At what strain along [100] under uniaxial stress does the density of Fe7Ni (C2/m) come to 8.15 g/cm³ (within 0.01 g/cm³)? To find out, we ran EAM calculations in LAMMPS. Runs can only be done at the following settings: -0.8, 0, +0.8 and +1.6 %.

At 0 %, the first calculation gives 8.12 g/cm³.

We know that stretching a crystal usually lowers its density. With the current value too low, that points toward -0.8 %, which comes out at 8.16 g/cm³. With that, the result is inside the tolerance and no further runs are needed.